Among 9 crystals of space group P3m1 that contain nitrogen, one is sought whose elastic constant C13 is 29.3 GPa within 5.0 GPa. Calculations with PET-MAD-S 1.6 in UPET are run on one candidate after another. From earlier calculations, we already know the formation energy of every candidate. The table lists them.

```
candidate	formation energy (eV/atom)
TiMo3CN3	-0.74
Nb2WCN2	-0.89
MgGeN2	-0.55
YAl4InN6	-1.24
NbMo3C2N2	-0.42
GaBSbN	0.04
Al2In4As3N3	-0.20
Ga5InAs2N4	-0.26
AlGa4BiN6	-0.49
```

In earlier results for crystals of space group P3m1 that contain nitrogen, the elastic constant C13 was mostly lower where the formation energy was higher. This helps decide which candidate to try.

For MgGeN2, the first candidate, the calculation gives 53.8 GPa. Since the result is too high, we turn to NbMo3C2N2, which has a higher formation energy (-0.42 eV/atom). It gives 155.1 GPa. NbMo3C2N2 went the wrong way, which shows that the formation energy alone does not settle it. Since the result is too high, we turn to GaBSbN, which has a higher formation energy (0.04 eV/atom). It gives 29.0 GPa. With 29.0 GPa, GaBSbN is close enough to 29.3 GPa. The search took three runs.